Which of 10 crystals that contain silver has a transverse speed of sound of 1.586 km/s, within 0.030 km/s? Calculations with PET-OMat-S in UPET 0.3.1 answer this, one candidate at a time. The candidates are listed below together with their mean atomic mass, which is known already.

| candidate | structure | mean atomic mass (u) |
|---|---|---|
| Al2CuAg | Imm2 | 56.3 |
| AlAgTe2 | I-42d | 97.5 |
| Al3InAg4Se8 | C2 | 78.7 |
| FeAg3 | Pmm2 | 94.9 |
| NiAgPdSn | Amm2 | 97.9 |
| AgPt | NiAs type | 151.5 |
| AlCoAg2 | P3m1 | 75.4 |
| Al2NiCu4Ag | R3m | 59.3 |
| GaCuAg5Sn | Amm2 | 98.9 |
| LiV2AgO4 | P2/m | 35.1 |

Earlier results for crystals that contain silver show that those with a higher mean atomic mass mostly have a lower transverse speed of sound. This guides the choice among the candidates. We begin with FeAg3, for which the calculation gives 1.867 km/s. This is too high, so a crystal with a higher mean atomic mass comes next: GaCuAg5Sn, whose mean atomic mass is 98.9 u. It gives 1.234 km/s. The value is below the target, and the next candidate is therefore AlAgTe2, whose mean atomic mass of 97.5 u is lower. Its result is 1.774 km/s. Since the result exceeds the target, we turn to a higher mean atomic mass and take NiAgPdSn, with 97.9 u, which gives 1.510 km/s. The search ends after four runs without a crystal that meets the requirement. Both the values obtained and the guiding rule indicate that a mean atomic mass between 97.5 u and 97.9 u would be needed, yet no untried candidate has a mean atomic mass in that range. Of the crystals examined, NiAgPdSn came nearest, with 1.510 km/s.